Which share of Zn replaced by Cd gives MgZnSeS (R3m) the lattice parameter c I want

At which share of Zn replaced by Cd does the lattice parameter c of MgZnSeS (R3m) reach 7.1740 Å, within 0.0200 Å? I answered this with PET-MAD-S 1.6 calculations in UPET. Runs are possible at 0, 33.3, 66.7 and 100 % and at no other settings.

At 100 % the result is 7.2162 Å. The next run uses 66.7 % and gives 7.1204 Å. I chose it because the first run, made at the extreme setting, gave a result that was too high, so only settings on one side were left. Result of the search: no setting fits. 7.1740 Å falls between the results for the neighbouring settings 66.7 % and 100 %, outside the tolerance of both. Closest is 100 % (7.2162 Å). A straight line through the two results crosses the target at about 85 %.